Calculations with HSE06+D3(BJ) in VASP 6.6.1 are used to identify which of 10 crystals that contain indium has a band gap of 1.19 eV, to within 0.04 eV. They are done one candidate at a time. The calculations use structures that had previously been relaxed with r2SCAN+D3(BJ). The following table gives the known mean atomic mass of every candidate.

<table>
<tr><th>candidate</th><th>mean atomic mass (u)</th></tr>
<tr><td>InBi3Se6 (R3m)</td><td>121.6</td></tr>
<tr><td>AlInSe2 (Cm)</td><td>74.9</td></tr>
<tr><td>InTe (R-3m)</td><td>121.2</td></tr>
<tr><td>InS (R-3m)</td><td>73.4</td></tr>
<tr><td>InSe (P6_3mc)</td><td>96.9</td></tr>
<tr><td>AlIn7Se8 (Cm)</td><td>91.4</td></tr>
<tr><td>Al3InSe4 (Cm)</td><td>64.0</td></tr>
<tr><td>Ga2In4Se9 (C2/m)</td><td>87.3</td></tr>
<tr><td>InSe (C2/m)</td><td>96.9</td></tr>
<tr><td>InH2N (P3m1)</td><td>32.7</td></tr>
</table>

In earlier results for crystals that contain indium, the mean atomic mass and the band gap mostly move in opposite directions: a higher mean atomic mass goes with a smaller band gap. This is used to select the next candidate.

The search opens with InTe. Its band gap is 0.92 eV. This is too low, so a crystal with a lower mean atomic mass is chosen next: InSe (P6_3mc), with a mean atomic mass of 96.9 u. It gives 1.17 eV. After two runs, InSe (P6_3mc) is found to have 1.17 eV, which meets the target of 1.19 eV.